### GaIn3S6 (R3): minimum direct gap against biaxial strain in the (0001) plane

We seek the biaxial strain in the (0001) plane at which GaIn3S6 (R3) has a minimum direct gap of 1.006 eV, to within 0.020 eV. The minimum direct gap is calculated with r2SCAN using VASP. Consider only -3, -1.5, 0, +1.5 and +3 %, since runs at any other setting are not possible here.

At +3 %, the calculation yields 0.834 eV. At the outermost setting the value is too low. The remaining candidates all lie on one side, and the next is 0 %. This run gives 1.128 eV. A straight line through the last two runs reaches the target at about +1.2 %. The nearest available setting is +1.5 %, which gives 1.001 eV. This meets the target of 1.006 eV within the tolerance. The search ends after three runs.